At what strain along [0001] under uniaxial stress does the mean nearest-neighbour distance of TiAl10W (P312) come to 2.724 Å, within 0.002 Å? To answer this, we carried out PET-OMAD-S calculations with UPET 0.3.1. Only the settings -3, -2, -1 and 0 % are accessible in these calculations.

The search begins at 0 %, with a result of 2.755 Å.

At this point the value is too high. It is known that stretching a crystal usually moves its atoms apart. Following this, we chose -1 %, which gives 2.739 Å.

Fitting a straight line to the last two points gives an estimate of about -1.9 %. The next run is at the nearest available setting, -2 %, and gives 2.723 Å.

This is within the tolerance, so the search is complete.